### Solution sheet: band gap of crystals that contain magnesium

Goal: a band gap of 1.98 eV, within 0.10 eV. Candidates: 8 crystals that contain magnesium. Method: vdW-DF-cx in VASP, one candidate per run. Before these calculations, the structures were relaxed with HSE06.

The candidates and their known mean atomic mass are listed here.

| candidate | structure | mean atomic mass (u) |
|---|---|---|
| Mg6Te5Se | C2/m | 71.90 |
| MgGeO3 | R-3 | 28.99 |
| MgSe | rock salt | 51.64 |
| Mg6TeSe5 | C2/m | 55.69 |
| MgTe | rock salt | 75.95 |
| MgCN2 | P6_3/mmc | 16.08 |
| Mg3N2 | P6_3/mmc | 20.19 |
| Mg3Te2Se | Immm | 67.85 |

Among crystals that contain magnesium, earlier results link mean atomic mass and band gap. A higher mean atomic mass mostly means a smaller band gap. We pick candidates on that basis. The first candidate is Mg6Te5Se. Its band gap comes out as 0.63 eV. This is too low, so we need a lower mean atomic mass. MgSe has 51.64 u. Its result is 1.91 eV. This is the crystal we were looking for.